Finding the biaxial strain in the (0001) plane that gives Na2TiMoO6 (R3) a chosen strain normal to the plane

For Na2TiMoO6 (R3), we search for the biaxial strain in the (0001) plane that gives a strain normal to the plane of 1.0 % within 0.2 %. The calculations use PBEsol in GPAW. The available settings are -3, -1.5, +1.5 and +3 %, and no others.

Our first run uses +3 % and returns −1.6 %.

The value so far is too low. Since a crystal that is stretched in a plane usually gets thinner across it, the next run moves to +1.5 %, which gives −0.9 %.

The last two runs, joined by a straight line, point to about −2.6 %. At −3 %, the nearest available setting, the result is 2.2 %.

A linear estimate from the last two runs places the target near −1.3 %. We run at −1.5 %, the closest setting available, and obtain 1.0 %.

The value falls within the tolerance, and the search concludes here.